## The strain along [1-100] under uniaxial stress at which La2SO2 (P-3m1) reaches the wanted mean nearest-neighbour distance

The mean nearest-neighbour distance of La2SO2 (P-3m1) should come to 2.4899 Å, within 0.0020 Å. I searched for the strain along [1-100] under uniaxial stress that does this, using LDA in CP2K. We can only run it at -3, -2, -1 and 0 %.

I started at 0 %. That gave 2.5145 Å.

The value is too high. From physics, stretching a crystal usually moves its atoms apart. So the next run uses -2 %. The result is 2.4943 Å.

Still short of the target, though the direction was right. I tried -3 % next. The result was 2.4842 Å.

Between -3 % and -2 % there is no other setting. The target of 2.4899 Å is between their results, yet neither is within the tolerance. So I stop here. The closest is -2 %, at 2.4943 Å. Interpolating gives about -2.4 %.